# Search for the pressure that gives Sr2NbBiO6 (Pmm2) the wanted mean nearest-neighbour distance

Calculations with PBEsol (SIESTA 5.4.2) were used to establish which pressure brings the mean nearest-neighbour distance of Sr2NbBiO6 (Pmm2) to 2.074 Å, with a tolerance of 0.001 Å. Runs are restricted to 0, 4, 8 and 12 GPa.

A value of 2.090 Å is obtained in the first run, at 0 GPa.

So far the result is too high, and pressure usually brings the atoms closer together. The search therefore moves to 8 GPa, where the value is 2.073 Å.

That is close enough to 2.074 Å, and the search concludes after two runs.